### Selection among crystals that contain iodine by volume per atom

Target: volume per atom = 41.70 Å³ ± 0.70 Å³. Candidates: 11 crystals that contain iodine. Method: r2SCAN+rVV10 in the unnamed code, one candidate per run. Known mean atomic mass of the candidates:

| candidate | structure | mean atomic mass (u) |
|---|---|---|
| CaPbI4 | P2/m | 125.8 |
| PbBiAsI2 | P-6m2 | 149.0 |
| CrI3 | R-3 | 108.2 |
| SnPb2I6 | P-3m1 | 143.8 |
| LaIO | P4/nmm | 93.9 |
| BiI | C2/m | 167.9 |
| Y2GeI2 | R-3m | 100.8 |
| Cd2AsI | P3m1 | 106.7 |
| YIO | P4/nmm | 77.3 |
| K2SnPbI6 | P4/mmm | 116.6 |
| Ca3PbI8 | P-3m1 | 111.9 |

Among crystals that contain iodine, a higher mean atomic mass has in earlier results mostly gone with a larger volume per atom. The choice of candidates follows this rule.

Calculation begins with LaIO, which gives 26.25 Å³.

The value is below the target, which calls for a higher mean atomic mass. PbBiAsI2, at 149.0 u, gives 44.80 Å³.

A linear estimate gives about 139.8 u for the mean atomic mass required. Among the candidates not yet calculated, SnPb2I6 is closest at 143.8 u. Its result is 41.77 Å³.

This is the crystal sought. The search is complete after three runs.